### Biaxial strain in the (001) plane as a control on the volume per atom of Cu3SbS4 (I-42m)

This section traces a search for the biaxial strain in the (001) plane at which the volume per atom of Cu3SbS4 (I-42m) equals 18.855 Å³, within 0.020 Å³, based on PBEsol calculations performed in VASP. It should be kept in mind that the calculations were restricted to -1, 0, +1 and +2 %.

At 0 %, the initial run returns 18.990 Å³. The current value is too high, and the physics offers a clear guide here: stretching a crystal usually gives it more volume. Following this, the search turns to -1 %, where the value is 18.865 Å³. The value falls within the tolerance, and the search stops here, having used two runs.